Which of 14 crystals with the Heusler structure that contain cobalt has a shear modulus of 102.1 GPa, to within 3.0 GPa? To answer this, candidates are calculated one after another with PBE, using VASP 6.6.1.

For each candidate, the formation energy has been determined in earlier calculations. These values are as follows.

| candidate | formation energy (eV/atom) |
|---|---|
| Al2FeCo | -0.4762 |
| CdFeCo2 | 0.2637 |
| MgFeCo2 | 0.0627 |
| Al2CoRu | -0.6390 |
| CoRu2Sn | 0.1689 |
| TiMnCo2 | -0.2976 |
| Al2CoIr | -0.7845 |
| TiCo2Hg | 0.0006 |
| TiBeCo2 | -0.4355 |
| TiCo2Sn | -0.3768 |
| InFeCo2 | 0.0703 |
| Al2CoCu | -0.3726 |
| Ta2CoMo | -0.1383 |
| AlFeCo2 | -0.3629 |

The choice among the candidates draws on earlier results for crystals with the Heusler structure that contain cobalt, in which those with a higher formation energy mostly have a lower shear modulus.

The search started from Ta2CoMo, for which the calculated shear modulus is 90.7 GPa. Since the value falls short of the target, the next candidate was chosen with a lower formation energy. This is TiMnCo2, at -0.2976 eV/atom, and the result was 80.0 GPa. For TiMnCo2, the rule of thumb did not hold: the result moved away from the target. Evidently more than the formation energy is involved, and the search proceeds. Because the result is too low, a candidate with a lower formation energy followed, namely Al2CoRu with -0.6390 eV/atom. The calculated value is 112.0 GPa. From a linear estimate through the last two points, a formation energy of about -0.5334 eV/atom is expected to meet the target. Al2FeCo, with -0.4762 eV/atom, lies closest, and it gave 119.6 GPa. Against expectation, the value for Al2FeCo lies further from the target, so the formation energy cannot account for everything. The search is continued nonetheless. As the value is too high, the search moved to a higher formation energy, taking AlFeCo2 (-0.3629 eV/atom). The outcome was 101.1 GPa. As this agrees with the target of 102.1 GPa, the crystal in question is the one sought, found after five runs.